The question was at which strain along [001] under uniaxial stress the volume per atom of ZrHfO4 (P-4m2) would be 11.954 Å³, with a tolerance of 0.020 Å³. It was answered by runs with revPBE in GPAW 26.7.0. Calculations could be carried out only at 0, +1.2, +2.4 and +3.6 %.

At +2.4 %, the starting point, the result was 11.849 Å³.

The value so far was too low. Since stretching a crystal usually gives it more volume, the next run used +3.6 %, which gave 11.967 Å³.

With 11.967 Å³ at +3.6 %, the target of 11.954 Å³ was met after two runs.

An interpolation between the runs gave about +3.47 % as the setting for exactly 11.954 Å³.